Strain along [010] under uniaxial stress needed for a given density in TaNb4C5 (C2/m)

Runs with PET-OMAD-S in UPET 0.3.1 are used to find the strain along [010] under uniaxial stress at which TaNb4C5 (C2/m) reaches a density of 9.12 g/cm³. A deviation of up to 0.01 g/cm³ is accepted. We can run at -3, -1.5, 0, +1.5 and +3 %. No other settings are possible.

A run at 0 % comes first. It gives 9.24 g/cm³. The current value is too high. The next setting follows from physics, because stretching a crystal usually lowers its density. We choose +1.5 %. It yields 9.19 g/cm³. A linear estimate from the last two runs points to about +3.6 %. We run at +3 %, the closest setting available. The result is 9.13 g/cm³. The tolerance is met, so the search ends. It took three runs in total.

The runs appear below in the order in which they were carried out.

```
strain (%),density (g/cm³)
0,9.24
1.5,9.19
3,9.13
```